Determination of the biaxial strain in the (001) plane that yields a target minimum direct gap in Na2GeO3 (Cmc2_1)

At which biaxial strain in the (001) plane does the minimum direct gap of Na2GeO3 (Cmc2_1) attain 3.06 eV, within a tolerance of 0.01 eV? This question is addressed by PBEsol calculations in SIESTA 5.4.2. The set of settings at which runs were possible comprises 0, +0.75, +1.5 and +2.25 % and no others.

A first calculation is made at 0 %, giving 3.17 eV.

A result that is too high at the outermost setting leaves only one direction open. The subsequent run therefore used +1.5 %, for which the value was 3.10 eV.

A linear estimate from the last two runs gives about +2.36 %. The nearest setting that can be used is +2.25 %, yielding 3.06 eV.

This value lies within the tolerance, and the search therefore ends after three runs.